At what biaxial strain in the (0001) plane does the volume per atom of TiGeO3 (R-3) reach 13.63 Å³, within 0.03 Å³? This is determined by calculations with rev-vdW-DF2 in Quantum ESPRESSO. Calculations are possible at -3, -2, -1 and 0 % and at no other settings.

The search begins at -1 %, with a result of 14.01 Å³. As stretching a crystal usually gives it more volume, and the present result is too high, the setting -3 % lies on the appropriate side. Its run gives 13.62 Å³. This meets the target: at -3 %, the value is 13.62 Å³. In all, two runs were made. By interpolation between the runs, the exact value of 13.63 Å³ corresponds to about -2.95 %.